Search among crystals that contain nickel for a crystal with a given net spin moment per atom

Among 13 crystals that contain nickel, we look for one with a net spin moment per atom of 0.23 μB within 0.05 μB, calculating candidates one at a time with PBEsol in GPAW.

Previously calculated volumes per atom of the candidates are given in the table below.

```json
[
  {"candidate": "NiCu2WO6", "structure": "R3", "volume per atom (Å³)": 10.178},
  {"candidate": "NiIr", "structure": "P3m1", "volume per atom (Å³)": 12.514},
  {"candidate": "MnAl4NiRh2", "structure": "Cmmm", "volume per atom (Å³)": 12.658},
  {"candidate": "K4Mg3NiF12", "structure": "Im-3m", "volume per atom (Å³)": 12.731},
  {"candidate": "Ni2PdPt", "structure": "Pmmm", "volume per atom (Å³)": 12.763},
  {"candidate": "CoNiCu", "structure": "Imm2", "volume per atom (Å³)": 10.764},
  {"candidate": "YNi5", "structure": "P6/mmm", "volume per atom (Å³)": 13.037},
  {"candidate": "CeAl2Ni", "structure": "Cmcm", "volume per atom (Å³)": 17.989},
  {"candidate": "Co6NiPt", "structure": "P4/mmm", "volume per atom (Å³)": 11.143},
  {"candidate": "MnFeNi5Pt", "structure": "P4/mmm", "volume per atom (Å³)": 11.476},
  {"candidate": "Fe2Co5Ni", "structure": "P4/mmm", "volume per atom (Å³)": 10.686},
  {"candidate": "LuNi5", "structure": "P6/mmm", "volume per atom (Å³)": 12.768},
  {"candidate": "FeNiPd2", "structure": "P4/mmm", "volume per atom (Å³)": 12.997}
]
```

For crystals that contain nickel, earlier results indicate that the net spin moment per atom is mostly smaller where the volume per atom is larger. This guides the choice.

First, MnFeNi5Pt is calculated, giving 1.22 μB. Since the result is too high, we turn to a larger volume per atom and take YNi5 (13.037 Å³). It gives 0.23 μB. This result is within tolerance of the target, so this is the crystal sought.